### Al2Ru (Fddd): setting the minimum direct gap by biaxial strain in the (001) plane

The task is to find the biaxial strain in the (001) plane at which the minimum direct gap of Al2Ru (Fddd) reaches 1.39 eV, within 0.01 eV. We answer this with TASK calculations in VASP. Before running these calculations, we relaxed all structures with r2SCAN. You can pick from -1, 0, +1 and +2 %, and no other settings are possible for the runs.

Starting at 0 %, we obtain 1.46 eV. That is too high. One run does not tell us which way to go, so we make a second run at -1 %, which gives 1.50 eV.

The linear estimate from the last two runs is about +1.8 %. At +2 %, the nearest available setting, we get 1.39 eV. That falls within the tolerance, so the search is finished.